At what pressure does the lattice parameter a of Zn2Ge2AsP3 (C2) reach 12.0075 Å, within 0.0100 Å? Calculations with PBE in Quantum ESPRESSO answer this. Calculations can be run at 0, 1.5, 3, 4.5 and 6 GPa and at no other settings.

At 6 GPa, the first result is 11.9850 Å. The last result was too low. The choice of the next setting follows from the fact that pressure usually shortens the lattice parameters. That setting is 4.5 GPa. It yields 12.0486 Å. 4.5 GPa and 6 GPa are neighbouring settings. The target of 12.0075 Å lies between their results. Neither result is within the tolerance. The closer one is 6 GPa, with 11.9850 Å. A straight line between the two results reaches 12.0075 Å at about 5.5 GPa.